The question here is which biaxial strain in the (100) plane brings the density of TiO2 (P2_1/c) to 4.558 g/cm³, within 0.010 g/cm³. We answer it with PBEsol calculations in VASP 6.6.1. The choice is limited to the settings that can actually be calculated, namely 0, +1, +2 and +3 %.

At +3 %, the first calculation comes out at 4.401 g/cm³.

Physics gives a clear hint here, since stretching a crystal usually lowers its density. As the value so far is too low, the next step is +2 %, which yields 4.489 g/cm³.

Drawing a straight line through the last two results puts the target near +1.2 %. We take +1 %, the closest setting on offer, and get 4.559 g/cm³.

The run at +1 %, with 4.559 g/cm³, meets the target, and the search ends after three runs.

The following table gathers the runs from start to finish, in the order they were made.

```
strain (%)  density (g/cm³)
3                     4.401
2                     4.489
1                     4.559
```